## Target ionisation energy search across films with (010) faces

Task: among 13 films with (010) faces, locate one whose ionisation energy lies within 0.2 eV of 7.2 eV. Each candidate gets its own HSE06 calculation in the unnamed code. We take structures that were relaxed beforehand with PBE, not with the method of these calculations.

The band gaps of the candidates come from earlier calculations and are listed below.

| candidate | crystal structure | film | band gap (eV) |
|---|---|---|---|
| Ag4GeCS6(010) | Cm | 17.7 Å | 1.6 |
| YScInN3(010) | Imm2 | 7.1 Å | 2.3 |
| TiO2(010) | Pbca | 4.6 Å | 5.0 |
| Sc2TaNbO8(010) | Cmmm | 10.4 Å | 3.4 |
| Lu2YN3(010) | Immm | 4.8 Å | 1.6 |
| SiGe(010) | Amm2 | 13.9 Å, H-capped | 1.5 |
| MgZn2O3(010) | Imm2 | 9.8 Å | 3.3 |
| GaIn4As5(010) | Imm2 | 10.8 Å | 1.2 |
| Mg2ZnO3(010) | Immm | 4.3 Å | 3.8 |
| HfSnO4(010) | Cmmm | 13.8 Å | 3.3 |
| MgWO4(010) | P2/c | 11.5 Å | 5.0 |
| TiZnO3(010) | Pna2_1 | 10.2 Å | 4.2 |
| Mg3Zn4Cd2O9(010) | – | 15 Å, Cd at the surface | 2.3 |

The choice follows a trend from earlier results: in films with (010) faces, the band gap and ionisation energy mostly rise together, so a larger band gap points to a higher ionisation energy.

Starting candidate Mg3Zn4Cd2O9(010). Result: 6.0 eV.

Too low. We pick MgZn2O3(010) with a larger band gap of 3.3 eV and obtain 7.1 eV.

The result meets the target of 7.2 eV, so this crystal is the answer.